At what biaxial strain in the (0001) plane does the density of ZrSe2 (CdI2 type) come to 5.611 g/cm³, within 0.010 g/cm³? Calculations with PBE+D3(BJ) in GPAW 26.7.0 answer this. The available settings are limited to -1, 0, +1 and +2 %.

The first run, at 0 %, gives 5.697 g/cm³. Our current value is too high, and stretching a crystal usually lowers its density. The search therefore moves to +1 %, which gives 5.606 g/cm³. This lies within the tolerance around the target of 5.611 g/cm³, and the search stops after two runs. An interpolation between the runs puts exactly 5.611 g/cm³ at about +0.95 %.